### Search over biaxial strain in the (100) plane for a target strain normal to the plane in Si3Ge2SnC2 (Pmm2)

For Si3Ge2SnC2 (Pmm2), runs with PBEsol in VASP 6.6.1 search for the biaxial strain in the (100) plane that brings the strain normal to the plane to 0.74 %, within 0.20 %. Sampling is restricted to -2.4, -1.2, +1.2 and +2.4 %, with nothing in between.

At -2.4 %, the first run gives 2.07 %.

It is known that a crystal that is stretched in a plane usually gets thinner across it. With the current value too high, that points to +1.2 %, and the run there gives -0.81 %.

A straight line through the last two runs reaches the target at about -0.7 %. The nearest available setting, -1.2 %, gives 0.87 %.

This falls within the tolerance, so the search for 0.74 % ends with three runs.